The question was which of 14 point defects in crystals that contain germanium would reach a substitution energy of -1.2 eV, to within 0.2 eV. To answer it, the substitution energy was calculated for one candidate after another with PBEsol, using VASP.

The following table gives the change in volume per atom of the candidates, which had been calculated earlier.

| candidate | crystal structure | defect | change in volume (%) |
|---|---|---|---|
| W3Si5Ge | Cm | As-doped, cell of 27 atoms | 0.9 |
| Zr3Ge3N8 | C2 | Ga-doped, cell of 28 atoms | 0.8 |
| Si3Ge3N8 | P3 | Ga-doped, cell of 28 atoms | 0.8 |
| CdGeO3 | R-3c | Ga-doped, cell of 40 atoms | 0.8 |
| Si3Ge5 | P-43m | As-doped, cell of 32 atoms | 0.6 |
| Zr3SiGe2N8 | Imm2 | Bi-doped, cell of 28 atoms | 2.7 |
| Ga4GeO8 | C2/m | Sn-doped, cell of 26 atoms | 5.3 |
| LaRhGe3 | I4mm | Ga-doped, cell of 25 atoms | 0.0 |
| Si4GeSn | Cm | P-doped, cell of 36 atoms | -0.2 |
| Ta6SiGe | Pm-3 | As-doped, cell of 32 atoms | 0.2 |
| GeSn3O8 | Pmmm | Bi-doped, cell of 24 atoms | 3.5 |
| LaNi2Ge2 | I4/mmm | Fe-doped, cell of 25 atoms | 0.2 |
| Si3Ge2C | I-4m2 | P-doped, cell of 30 atoms | 3.5 |
| Si4GeC3 | P-43m | H-doped, cell of 32 atoms | -0.4 |

Among point defects in crystals that contain germanium, a larger change in volume per atom had mostly come with a higher substitution energy in earlier results, so this trend was followed when picking candidates.

I started with P-doped Si4GeSn, which gave 0.1 eV. Because the result was too high, the search turned to a smaller change in volume per atom. H-doped Si4GeC3, with a change in volume per atom of -0.4 %, gave -1.3 eV. Since this was close enough to -1.2 eV, this crystal was the one looked for and the search ended after two runs.